Reaching a wanted volume per atom in TaSF2 (P4/mmm): a scan of the biaxial strain in the (001) plane

At which biaxial strain in the (001) plane does the volume per atom of TaSF2 (P4/mmm) come to 19.820 Å³, within 0.050 Å³? This is answered with calculations using PBEsol in SIESTA 5.4.2. The choice is limited to -1, 0, +1 and +2 %, because runs were possible only at these settings.

The search begins at 0 %, and the result there is 19.090 Å³.

Up to this point the value was too low. It is known that stretching a crystal usually gives it more volume, so the search moved to +2 % and obtained 19.819 Å³.

The result lies close enough to 19.820 Å³ to count as a match, and the search stopped here.